Using r2SCAN in VASP, we search for the biaxial strain in the (100) plane at which the volume per atom of AgInTe2 (I-42d) equals 34.175 Å³, give or take 0.020 Å³. Since calculations could be done at -0.5, 0, +0.5 and +1 % only, the question must be answered among these values.

Starting at 0 %, we find 34.055 Å³.

With the value too low, the relevant fact is that stretching a crystal usually gives it more volume. Accordingly the next run uses +1 %, giving 34.272 Å³.

Drawing a straight line through the last two results, we expect the target near +0.55 %. We therefore run at +0.5 %, the closest available setting, and obtain 34.166 Å³.

That is close enough to 34.175 Å³, and the search stops after three runs.

Here, in the order they were made, are all the runs discussed above.

```
strain (%),volume per atom (Å³)
0,34.055
1,34.272
0.5,34.166
```